Selecting a crystal from crystals of space group Fmm2 by its density

Among 14 crystals of space group Fmm2, I look for one whose density is 4.5 g/cm³ within 0.4 g/cm³. Each candidate gets its own r2SCAN calculation in VASP 6.6.1.

The mean atomic mass of all candidates is known beforehand. It is given in the following table.

| candidate | mean atomic mass (u) |
|---|---|
| Al2GaIn5Sb2P6 | 70.4 |
| Fe3Ni4Ir2 | 87.4 |
| Cs4Sn3S3 | 98.4 |
| W2MoSi4Ge2 | 80.1 |
| Mo3Si4Ge2 | 60.6 |
| Be6BiAsP2 | 40.0 |
| Co5Ir3Mo8 | 102.4 |
| Ag2Hg4Pd3 | 148.6 |
| ZrHf3Ga2 | 127.7 |
| Ni3IrRu4 | 96.6 |
| TaNbV2Ni12 | 67.5 |
| Al3Cu2Ag | 52.7 |
| Si3SnO8 | 27.6 |
| CdAg2SnSe2S2 | 83.6 |

For crystals of space group Fmm2, earlier results link a higher mean atomic mass to a higher density in most cases. I pick candidates with this in mind.

The search begins with Ag2Hg4Pd3. Its density is 13.5 g/cm³. The result is above the target. Next is Al2GaIn5Sb2P6, with a lower mean atomic mass of 70.4 u, which gives 4.6 g/cm³. This is the crystal I was looking for, so the search ends here.